We searched for the biaxial strain in its plane that brought the electron affinity of Sb2TeSe2 (single layer) to 4.9 eV, within 0.1 eV, using HSE06@PBE calculations performed with GPAW. Prior to these calculations, the structures were relaxed with r2SCAN. The grid of settings comprised -3, -1.5, 0, +1.5 and +3 % only.

The first run, at −1.5 %, gave 4.3 eV. The result fell short of the target. With only one point available, the direction of change was unknown, and a further run at −3 % gave 4.1 eV. According to a linear estimate based on the last two runs, the target lay at about +3.0 %. The next run was therefore made at +3 %, giving 4.9 eV. This agreed with the target of 4.9 eV within the tolerance, and no more runs were needed after three runs.